Which of 11 crystals that contain sulfur has a density of 2.67 g/cm³, within 0.20 g/cm³? This is found by calculations with PBE in the unnamed code, one candidate at a time. For each candidate, the mean atomic mass is known in advance. The values are as follows.

| candidate | structure | mean atomic mass (u) |
|---|---|---|
| Mg4Zn3Be5S12 | P1 | 30.13 |
| PbS2 | rutile | 90.44 |
| Cd4S | P4/mmm | 96.34 |
| CdS2 | C2/m | 58.84 |
| Nb2BS | P6_3/mmc | 57.17 |
| WS2 | I-4m2 | 82.65 |
| TiAsS3 | C2/m | 43.79 |
| Cd2S5 | P1 | 55.02 |
| Ta2S | P4/mmm | 131.32 |
| Zn3Se2S | P3m1 | 64.36 |
| Sn3PbS4 | Cm | 86.45 |

Among crystals that contain sulfur, a higher mean atomic mass has mostly been found together with a higher density. The choice of candidates is guided by this.

First, WS2 is calculated. The result is 8.18 g/cm³.

The result is too high. A lower mean atomic mass is therefore sought. Mg4Zn3Be5S12 is chosen (30.13 u), and it gives 2.70 g/cm³.

The crystal sought has therefore been found.